Finding the biaxial strain in the (100) plane that sets the mean nearest-neighbour distance of HfPtSe4 (P2/m)

Which biaxial strain in the (100) plane brings the mean nearest-neighbour distance of HfPtSe4 (P2/m) to 2.578 Å within 0.001 Å? Runs with PBE+D3(BJ) in GPAW answer this. The available settings are -1.6, -0.8, 0, +0.8 and +1.6 %. No other settings can be run.

A first calculation at 0 % returns 2.575 Å. So far the result is too low. We know that stretching a crystal usually moves its atoms apart. This points to +0.8 %, which gives 2.578 Å. The value is close enough. The search ends after two runs.